Looking for the biaxial strain in the (0001) plane that puts the effective electron mass of NaLiNb2O6 (R3) at 1.143 mₑ to within 0.006 mₑ, using PBEsol calculations in VASP 6.6.1. The available settings are limited to -2, -1, 0, +1 and +2 %, and the answer must be sought among these.

The first run, at 0 %, gives 1.199 mₑ.
Above target. A second run at +1 % should show the direction. It gives 1.166 mₑ.
Drawing a straight line through the last two points puts the target near +1.7 %. So next is +2 %: 1.140 mₑ.
This falls within the tolerance of the target, and the search ends after three runs.